Using the unnamed code with PBEsol, we search for the strain along [010] under uniaxial stress at which CaI2 (Pnnm) has a volume per atom of 39.736 Å³, to within 0.010 Å³. Runs can be done at -0.8, 0, +0.8 and +1.6 %, but not at any setting in between or beyond.

Our starting point is 0 %, which gives 39.770 Å³. Physics helps here: stretching a crystal usually gives it more volume. As the current value is too high, we move to -0.8 %. The result is 39.714 Å³. No setting hits the target. The target of 39.736 Å³ lies between the results for -0.8 % and 0 %, which are neighbouring settings, but neither is close enough. The nearest is -0.8 % with 39.714 Å³. A straight line between the two results reaches the target at about -0.49 %.